The question now is at which biaxial strain in the (001) plane the volume per atom of MgCdCu4Si2Se8 (Pm) reaches 21.58 Å³, to within 0.04 Å³. I answer it with PBEsol calculations in VASP 6.6.1. The runs I have available cover -2, -1, 0, +1 and +2 % and nothing in between.

The first run, at +2 %, gives 22.27 Å³. Since the value is too high and stretching a crystal usually gives it more volume, I shift to 0 %. The result there is 21.82 Å³. A linear estimate based on the last two runs points to about −1.1 %. At −1 %, the nearest available setting, the result is 21.60 Å³. The result lies within the tolerance of the target, so I am done after three runs.

I collect every run from the steps above in the following table, in the order in which they were made.

| strain (%) | volume per atom (Å³) |
|---|---|
| 2 | 22.27 |
| 0 | 21.82 |
| −1 | 21.60 |